This section determines the biaxial strain in the (001) plane at which Al2AsP (P-4m2) has a volume per atom of 22.299 Å³, within 0.050 Å³, using PBE in Quantum ESPRESSO 7.5. Runs are restricted to -2.4, -1.2, 0, +1.2 and +2.4 %, and no intermediate settings can be computed.

At 0 %, the first run gives 22.159 Å³. So far the value is too low. Since stretching a crystal usually gives it more volume, the next setting lies on the side that corrects this, and +1.2 % gives 22.430 Å³. Here no available setting meets the tolerance. The target of 22.299 Å³ falls between the results for the adjacent settings 0 % and +1.2 %. The closest result is 22.430 Å³, from +1.2 %. On a straight line between the two, the target would lie at about +0.6 %.